The task is to find which of 11 crystals of space group R-3m has a transverse speed of sound of 1.80 km/s, within 0.04 km/s. The transverse speed of sound is computed with PET-OMat-S in UPET 0.3.1, one candidate at a time.

From earlier calculations, the mean nearest-neighbour distance of each candidate is already known:

| candidate | mean nearest-neighbour distance (Å) |
|---|---|
| CdPb3Se2S2 | 2.966 |
| Nb2Cu3Ag | 2.644 |
| Rh4PbAs | 2.486 |
| HfAu3 | 2.862 |
| Pb2TeSe | 3.164 |
| NiRuSi4 | 2.382 |
| Li3PdRu3O8 | 2.082 |
| AgPt | 2.822 |
| Ba2PI | 3.351 |
| Li4SeS | 2.498 |
| Ta2Nb3N5 | 2.201 |

Among crystals of space group R-3m, a larger mean nearest-neighbour distance has mostly gone with a lower transverse speed of sound in earlier results, and this guides which candidate to try next. The calculation for NiRuSi4, our first candidate, returns 2.47 km/s. That is above the target, so the next candidate should have a larger mean nearest-neighbour distance: AgPt, whose mean nearest-neighbour distance is 2.822 Å. It gives 1.90 km/s. According to a straight line through the two most recent results, the target corresponds to a mean nearest-neighbour distance of about 2.899 Å. The candidate closest to this value is HfAu3, with 2.862 Å, and it produces 1.26 km/s. The search ends without a result. Its guiding rule points to a mean nearest-neighbour distance in the range 2.822 Å to 2.862 Å, but the list of untried candidates contains nothing in that range. For reference, the closest value obtained was 1.90 km/s, for AgPt.